The target is an ionisation energy of 5.938 eV for AuPS4 (I-4), with an accepted deviation of 0.030 eV. The required thickness of a film with (100) faces is found from a series of vdW-DF-cx calculations in VASP 6.6.1. The geometries are those obtained from an earlier relaxation with PBE. Runs are restricted to the settings 6.6, 9.8, 13.1 and 16.4 Å.

Starting at 16.4 Å, the first result is 5.743 eV.

With the first run made at a limit of the range and its value too low, settings on only one side are left for consideration. 9.8 Å is selected next. The result is 5.950 eV.

The search therefore ends, the target of 5.938 eV having been reached within the tolerance after two runs.